The task is to find, among 12 films that contain tellurium, a crystal with an ionisation energy of 5.258 eV, within 0.040 eV. The ionisation energy is computed for one candidate after another, using MS2 in VASP. Before these calculations, all structures had been relaxed with PBE. For each candidate, the band gap is known from earlier work. We list them here.

| candidate | crystal structure | film | band gap (eV) |
|---|---|---|---|
| NaScTeS(11-20) | R3m | 6.0 Å | 1.3 |
| Ge2TeS(010) | Cm | 8.1 Å | 1.0 |
| Ge3TeSeS(010) | Cm | 10.0 Å | 0.8 |
| GeSnTeSe(11-20) | R3m | 4.2 Å | 1.1 |
| Cd2TeSe(11-20) | P3m1 | 4.5 Å | 2.4 |
| CdTe(110) | zinc blende | 11.7 Å | 1.5 |
| MgTe(10-10) | NiAs type | 18.3 Å | 1.4 |
| MgZnCd2Te4(010) | Cm | 11.5 Å | 1.9 |
| Cd3TeSe2(110) | – | 13 Å, Te at the surface | 1.1 |
| NaAuTe(11-20) | P6_3/mmc | 7.1 Å | 1.7 |
| GeTe(11-20) | R3m | 8.5 Å | 0.7 |
| TeO2(010) | P2_12_12_1 | 10.2 Å | 3.0 |

Earlier results give us a guide for films that contain tellurium. The band gap and the ionisation energy mostly rise together in them. So a larger band gap points to a higher ionisation energy.

Step 1: calculate NaScTeS(11-20). The result is 4.782 eV.

This is too low. So we choose a crystal with a larger band gap: MgZnCd2Te4(010), with 1.9 eV. It gives 5.547 eV.

A straight line through the last two results puts the target at a band gap of about 1.7 eV. Of the remaining crystals, NaAuTe(11-20) comes nearest, with 1.7 eV. It gives 5.249 eV.

The result agrees with the target 5.258 eV within the tolerance. The search ends with this crystal after three runs.